Aim: among 17 crystals that contain manganese, find one with a degree of spin polarisation near the Fermi level of 35 % (tolerance 4 %). Each candidate is calculated in turn with RPBE, using GPAW 26.7.0. Structures were relaxed beforehand with PBEsol.

Each candidate's mean atomic mass, known beforehand, is listed below.

| candidate | structure | mean atomic mass (u) |
|---|---|---|
| Mn3SnC | Pm-3m | 59.1 |
| Sr2TiMnTe6 | P-3m1 | 104.4 |
| MnRu2Si | Heusler | 71.3 |
| MnCu2SnTe4 | I-42m | 101.4 |
| Mn3Co3Sn2 | P-4m2 | 72.4 |
| Rb2MnAgF6 | Fm-3m | 44.8 |
| BaMnAu2 | P4/mmm | 146.6 |
| Mn3Rh3Sn2 | P4mm | 88.9 |
| Mn3Fe3Sn2 | P4mm | 71.2 |
| MnReS4 | P2/m | 61.6 |
| Cs2MnAgF6 | Fm-3m | 54.3 |
| MnSe | NiAs type | 67.0 |
| MnCoO3 | R-3 | 32.4 |
| Mn2Co3Pd | P3m1 | 65.5 |
| Mn3Ge | Pm-3n | 59.4 |
| MnCoS | half-Heusler | 48.6 |
| MnCu2SnS4 | I-42m | 53.6 |

Within crystals that contain manganese, earlier results suggest that a higher mean atomic mass mostly means a lower degree of spin polarisation near the Fermi level. Candidates picked with that in mind.

Run 1: MnReS4, with a degree of spin polarisation near the Fermi level of 16 %.

That is below the target. Moved to a lower mean atomic mass with Rb2MnAgF6, at 44.8 u. Result: 100 %.

The last two results, joined by a straight line, meet the target at a mean atomic mass of about 57.8 u. Of the remaining crystals, Mn3SnC (59.1 u) is closest. It gives 39 %.

Match found: this is the crystal that was looked for. Search closed.